Among 13 films that contain gallium, I looked for one with a band gap of 0.7 eV, within 0.1 eV. I calculated the band gap with PBEsol in VASP, one candidate at a time.

Each candidate's mean nearest-neighbour distance is known from earlier calculations and is given in the following table.

| candidate | crystal structure | film | mean nearest-neighbour distance (Å) |
|---|---|---|---|
| ScZrGa2(110) | Pmmm | 7.2 Å | 2.8173 |
| Al2Ga2P3Cl3(100) | – | 10 Å, P at the surface | 2.3451 |
| LiGaO2(11-20) | R-3m | 4.4 Å | 1.8960 |
| LaGaO3(11-20) | R-3c | 11.1 Å | 2.0246 |
| GaAlN2(100) | Pca2_1 | 10.9 Å | 1.8536 |
| Al3Ga2AsP4(11-20) | R3m | 3.9 Å | 2.3044 |
| MnGaNi2(100) | I4/mmm | 7.5 Å | 2.4422 |
| GaIn2Sb3(11-20) | P3m1 | 9.0 Å | 2.7294 |
| ScNbGa2Sb2(010) | Amm2 | 3.9 Å | 2.7221 |
| GaSb(110) | zinc blende | 6.5 Å | 2.6466 |
| AlGa2P3(11-20) | P3m1 | 3.9 Å | 2.2850 |
| Al2GaAs2P(100) | Imm2 | 9.9 Å | 2.3944 |
| Ga2AsN(010) | Cm | 16.0 Å | 2.0603 |

Earlier results show that, among films that contain gallium, a larger mean nearest-neighbour distance mostly goes with a smaller band gap. This guided which candidate I tried next.

The search began with ScNbGa2Sb2(010), which gave a band gap of 0.0 eV. The result was below the target, so the next run was MnGaNi2(100), with its smaller mean nearest-neighbour distance of 2.4422 Å. It gave 0.0 eV. That is too low, so I moved to a crystal with a smaller mean nearest-neighbour distance: AlGa2P3(11-20), at 2.2850 Å. It gave 1.9 eV. Following a straight line through the last two results leads to a mean nearest-neighbour distance of about 2.3843 Å. I ran Al2GaAs2P(100), the nearest remaining candidate at 2.3944 Å, and obtained 0.7 eV. That matches the target of 0.7 eV within the tolerance, which makes this crystal the one sought. The search took four runs.